**A search for transverse speed of sound among crystals of space group Cmc2_1**

The aim is to find, among 9 crystals of space group Cmc2_1, one with a transverse speed of sound of 3.252 km/s, give or take 0.050 km/s. Candidates are calculated one by one with SevenNet-l3i5 in SevenNet. For every candidate, earlier calculations provide the mean nearest-neighbour distance, listed below.

```json
[
  {"candidate": "MoP2", "mean nearest-neighbour distance (Å)": 2.276},
  {"candidate": "Ca2Nb2O7", "mean nearest-neighbour distance (Å)": 2.006},
  {"candidate": "B2SbN3", "mean nearest-neighbour distance (Å)": 1.640},
  {"candidate": "LaSbO4", "mean nearest-neighbour distance (Å)": 2.060},
  {"candidate": "BaSrZnP2", "mean nearest-neighbour distance (Å)": 2.751},
  {"candidate": "La2SeSO2", "mean nearest-neighbour distance (Å)": 2.350},
  {"candidate": "BaSrCdP2", "mean nearest-neighbour distance (Å)": 2.873},
  {"candidate": "BaSrHgP2", "mean nearest-neighbour distance (Å)": 2.834},
  {"candidate": "MgTiSnO5", "mean nearest-neighbour distance (Å)": 1.964}
]
```

The choice is guided by a trend seen earlier for crystals of space group Cmc2_1: those with a larger mean nearest-neighbour distance tend to have a lower transverse speed of sound.

1. First up is MgTiSnO5, which gives 3.658 km/s.
2. Above target. Next is MoP2, chosen for its larger mean nearest-neighbour distance (2.276 Å), and it gives 3.245 km/s.

This crystal meets the target, so the search is done.